A strain normal to the plane of 4.90 %, within 0.50 %, is targeted for TiO2 (I4_1/amd) by varying the biaxial strain in the (001) plane. All runs were made in the unnamed code with PBEsol. Only a fixed set of settings can be used for the runs, namely -3, -1.5, +1.5 and +3 %.

At +1.5 %, a value of −2.14 % is obtained.

The value so far is too low. Since a crystal that is stretched in a plane usually gets thinner across it, the next run uses −3 %, which gives 5.09 %.

That lies within the tolerance, and no further runs were needed.